### Which of the films with (100) faces has the wanted ionisation energy?

Among 14 films with (100) faces, which one reaches an ionisation energy of 5.2 eV within 0.1 eV? The ionisation energy is calculated for a single candidate at a time, using PBE in Quantum ESPRESSO.

For each candidate, the band gap is available from previous calculations and is listed below.

```
candidate          crystal structure                    film  band gap (eV)
Pb4TeS3(100)                    C2/m                  14.2 Å           1.34
In5AsP4(100)                    Imm2                   6.4 Å           0.69
CaMgH4(100)                   P2_1/m                  11.5 Å           2.62
LiSiNO(100)                   Pca2_1                   7.9 Å           3.52
Zn5Se3S2(100)                  I-4m2                   6.0 Å           1.97
MgZn4Te4Se(100)                 Imm2                   6.5 Å           1.41
KClO3(100)                      Pnma                  13.8 Å           5.35
InCu3O2(100)                      P2                   4.6 Å           0.86
Al6Ga4Sb5As5(100)                  –  8 Å, Sb at the surface           0.60
Al4GaP5(100)                     I-4                  17.4 Å           0.94
TiO2(100)                   I4_1/amd                   5.7 Å           2.20
B2Te5(100)                      I4/m                  16.0 Å           0.61
Zn4CdSe5(100)                  I-4m2                   4.1 Å           2.10
SiO2(100)                   P4_12_12                   5.1 Å           5.67
```

Among films with (100) faces, a larger band gap has mostly gone together with a higher ionisation energy in earlier results. This helps us decide which candidate to try. The first candidate is SiO2(100), and its ionisation energy comes out as 8.5 eV. Too high, so we move to a smaller band gap and try Al6Ga4Sb5As5(100) (0.60 eV). Its result is 4.6 eV. Going by a linear estimate through the last two results, the target lies at a band gap near 1.38 eV. Among the remaining crystals, MgZn4Te4Se(100) is closest with 1.41 eV, and it gives 5.3 eV. With this result inside the tolerance, the search has found its crystal after three runs.